### Screening crystals that contain tungsten by maximum zone-centre phonon frequency without LO shift

Our target is a maximum zone-centre phonon frequency without LO shift of 318 cm⁻¹, within 20 cm⁻¹, among 9 crystals that contain tungsten. The maximum zone-centre phonon frequency without LO shift is calculated one crystal at a time with r2SCAN in the unnamed code.

From earlier calculations we already know the volume per atom of each candidate:

| candidate | structure | volume per atom (Å³) |
|---|---|---|
| WMoC | P3m1 | 12.485 |
| TaWN | P3m1 | 12.766 |
| NbWC | Pmn2_1 | 13.124 |
| WTeO6 | R-3 | 12.162 |
| VWC | I-4m2 | 11.787 |
| WMoO4 | Cmmm | 10.966 |
| TaNbW2 | P4/mmm | 16.795 |
| NbAl6W | Cmmm | 15.279 |
| TaWN2 | Pmm2 | 10.464 |

The choice is guided by earlier results for crystals that contain tungsten, in which those with a larger volume per atom mostly have a lower maximum zone-centre phonon frequency without LO shift. Our first calculation, for TaWN, gives 526 cm⁻¹. That is too high, so next we take a crystal with a larger volume per atom: NbAl6W, whose volume per atom is 15.279 Å³. It gives 407 cm⁻¹. Since the result is above the target, we pick TaNbW2, with a larger volume per atom of 16.795 Å³. Result: 240 cm⁻¹. Let's close this search. Our rule and the runs so far tell us the right crystal should sit between 15.279 Å³ and 16.795 Å³ in volume per atom. There is no remaining candidate in that interval. Of everything we computed, TaNbW2 came closest, with 240 cm⁻¹.